At what pressure would the lattice parameter a of TiCu (P4/nmm) reach 3.1103 Å, within 0.0020 Å? Calculations with PBE in VASP 6.6.1 were used to find out. Only a fixed set of settings was available for the simulations: 0, 1.5, 3 and 6 GPa.

Starting at 0 GPa, the calculation returned 3.1230 Å. The value so far was too high. Since pressure usually shortens the lattice parameters, the next run used 3 GPa, which gave 3.0992 Å. According to a linear estimate from the last two points, the target lay at about 1.6 GPa. The run at 1.5 GPa, the nearest setting, gave 3.1109 Å. That was close enough to 3.1103 Å, and the search ended after three runs.